**Locating the biaxial strain in the (0001) plane at which ZnSiO3 (R32) attains a prescribed mean nearest-neighbour distance**

We ask what biaxial strain in the (0001) plane brings the mean nearest-neighbour distance of ZnSiO3 (R32) to 1.846 Å, allowing a deviation of 0.001 Å. The answer is sought through calculations with PBE in VASP. The calculations, however, can be carried out only at the settings -1, 0, +1 and +2 %, and the answer must therefore be sought among these values.

At 0 %, the starting point, the result is 1.853 Å. It is known that stretching a crystal usually moves its atoms apart. With the current value too high, this fixes the side on which the search must continue, and the run with -1 % returned 1.846 Å. The value is within the tolerance, so the search stops at this point.